# Searching crystals that contain carbon for a wanted mean nearest-neighbour distance

Out of 14 crystals that contain carbon, which one has a mean nearest-neighbour distance of 1.51 Å (within 0.01 Å)? To find out, we calculated the mean nearest-neighbour distance for the candidates one after the other, using PET-OMAD-S in UPET. The table below lists the mean atomic mass of each candidate, which we already know.

```
candidate	mean atomic mass (u)
Hf3Nb5C2N6 (Amm2)	69.3
TiTa2NbC4 (I-4m2)	68.8
HfSi3C4 (P3m1)	38.8
Nb2C (P-3m1)	65.9
Ta3VMoC5 (R3m)	75.0
NbSi3Ge2C2 (Cm)	43.3
TaSiC2 (P6_3mc)	58.3
Si5C3 (R3m)	22.1
CaCO3 (R-3c)	20.0
TaGaC2 (P6_3mc)	68.7
Ta5W2C7 (R-3m)	96.9
HfTa2C3 (Immm)	96.1
W2SiC (P-6m2)	101.9
W6C5 (C2/m)	105.7
```

Among crystals that contain carbon, earlier results show that a larger mean nearest-neighbour distance is mostly found where the mean atomic mass is higher. This guided our choice.

For Nb2C, our first candidate, we get a mean nearest-neighbour distance of 2.18 Å. The value is above the target, so we picked CaCO3, which has a lower mean atomic mass (20.0 u). Its result is 1.50 Å. So this is the crystal we were looking for.